Calculations with PET-OMAD-S in UPET 0.3.1 were used to find the biaxial strain in the (110) plane at which the in-plane stress of ZrHfO4 (P-4m2) is 6.0 GPa, within 0.6 GPa. Only -1.6, -0.8, +0.8 and +1.6 % can be run, and nothing in between.

Starting at -1.6 % gives -7.0 GPa. The last value is too low, and more stretching needs more tensile stress. The next setting is therefore +0.8 %, with a result of 3.1 GPa. A straight-line estimate through the last two runs gives about +1.49 %. Running the nearest setting, +1.6 %, yields 5.9 GPa. The target was 6.0 GPa, and this result is within the tolerance, which ends the search.